Target density of NbCrF6 (I4/mmm): determination of the biaxial strain in the (001) plane

Target: a density of 2.80 g/cm³ for NbCrF6 (I4/mmm), within 0.01 g/cm³, set by biaxial strain in the (001) plane. Runs use PBE+U in SIESTA 5.4.2. The accessible settings are limited to 0, +1.5, +3 and +4.5 %.

At 0 %, the first result is 2.99 g/cm³. The current value is too high. It is known that stretching a crystal usually lowers its density, so the search moves to +3 % and obtains 2.86 g/cm³. A straight line through the last two runs reaches the target at about +4.4 %. The nearest available setting, +4.5 %, gives 2.80 g/cm³. At +4.5 %, 2.80 g/cm³ meets the target of 2.80 g/cm³, after three runs.